Among 12 crystals of two elements, the search looks for a minimum direct gap of 4.71 eV, within 0.20 eV. Each candidate receives its own calculation with PBEsol+U in Quantum ESPRESSO.

For each candidate, the volume per atom is already known from earlier calculations:

```
candidate          volume per atom (Å³)
GeO2 (I4_1/amd)                  10.514
TiO2 (Fd-3m)                     24.232
HfO2 (I4_1/amd)                  13.913
SiO2 (Fd-3m)                     17.008
CuI (zinc blende)                26.953
HfO2 (P4_2/nmc)                  10.896
GeO2 (Fd-3m)                     20.831
SiO2 (I4_1/amd)                   8.632
CO2 (Fd-3m)                      10.445
MgS (zinc blende)                22.522
MgO (zinc blende)                11.966
SnO2 (Fd-3m)                     28.977
```

For crystals of two elements, earlier results link a larger volume per atom to a smaller minimum direct gap in most cases. The choice of the next candidate follows this trend.

The search starts with MgO, whose minimum direct gap comes out at 3.51 eV.

That is too low, so the next candidate has a smaller volume per atom: SiO2 (I4_1/amd), with a volume per atom of 8.632 Å³. It gives 6.82 eV.

By a linear estimate, the target corresponds to a volume per atom of about 10.757 Å³. Of the candidates left, HfO2 (P4_2/nmc) with 10.896 Å³ comes closest and returns 4.73 eV.

With this match, the search concludes after three runs.